For CaC2 (I4/mmm), we search for the pressure that gives a volume per atom of 13.8 Å³ within 0.1 Å³. The runs use r2SCAN in GPAW. Calculations are available only at 0, 5, 10, 15 and 20 GPa.

The first run, at 20 GPa, gives 12.9 Å³.
Because pressure lowers the volume per atom, a result that is too low points to 10 GPa. That setting gives 14.0 Å³.
The target lies between the results at 10 GPa and 20 GPa. The next run, at 15 GPa, gives 13.4 Å³.
Results for 10 GPa and 15 GPa enclose the target of 13.8 Å³. These settings are neighbours, and both miss the tolerance. The best result is 14.0 Å³, for 10 GPa. Interpolating linearly gives an estimate of about 11.7 GPa.

Below, the runs appear in the order in which they were carried out.

```
pressure (GPa)  volume per atom (Å³)
20                              12.9
10                              14.0
15                              13.4
```